The question was which of 13 zirconium-doped crystals had a change in volume per atom of −3.0 %, within 0.1 %. The change in volume per atom was calculated for one candidate at a time with PBE in VASP.

The distance to the site's neighbours of each candidate, known from earlier calculations, was as follows.

<table>
<tr><th>candidate</th><th>crystal structure</th><th>defect</th><th>mean distance to neighbours (Å)</th></tr>
<tr><td>HfOs</td><td>R-3m</td><td>Zr-doped, +2% biaxial strain in the (111) plane, cell of 32 atoms</td><td>2.850</td></tr>
<tr><td>Ba2HfTiO6</td><td>Fm-3m</td><td>Zr-doped, cell of 40 atoms</td><td>2.114</td></tr>
<tr><td>TiO</td><td>P-62m</td><td>Zr-doped, cell of 36 atoms</td><td>2.180</td></tr>
<tr><td>HfNb3C4</td><td>R-3m</td><td>Zr-doped, cell of 32 atoms</td><td>2.311</td></tr>
<tr><td>BaTiO3</td><td>Cmm2</td><td>Zr-doped, +3% biaxial strain in the (110) plane, cell of 30 atoms</td><td>1.999</td></tr>
<tr><td>ScIr2</td><td>cubic Laves</td><td>Zr-doped, cell of 24 atoms</td><td>3.103</td></tr>
<tr><td>Y3Sc2In3N8</td><td>Pm</td><td>Zr-doped, cell of 32 atoms</td><td>2.135</td></tr>
<tr><td>TaNbC2</td><td>P4/mmm</td><td>Zr-doped, cell of 32 atoms</td><td>2.285</td></tr>
<tr><td>LiTaO3</td><td>R3c</td><td>Zr-doped, cell of 40 atoms</td><td>2.096</td></tr>
<tr><td>YFe2</td><td>cubic Laves</td><td>Zr-doped, cell of 24 atoms</td><td>3.002</td></tr>
<tr><td>TiNbSi2</td><td>Immm</td><td>Zr-doped, cell of 32 atoms</td><td>2.878</td></tr>
<tr><td>ScInN2</td><td>R-3m</td><td>Zr-doped, cell of 32 atoms</td><td>2.270</td></tr>
<tr><td>LaYAl4</td><td>F-43m</td><td>Zr-doped, cell of 24 atoms</td><td>3.272</td></tr>
</table>

The choice of candidates followed earlier results for zirconium-doped crystals, in which a larger distance to the site's neighbours mostly came with a smaller change in volume per atom. The calculation for Zr-doped LiTaO3, the starting candidate, gave 1.3 %. A candidate with a larger distance to the site's neighbours was needed because the result was too high. Zr-doped LaYAl4, with 3.272 Å, gave −3.0 %. This was the crystal sought, and the search ended after two runs.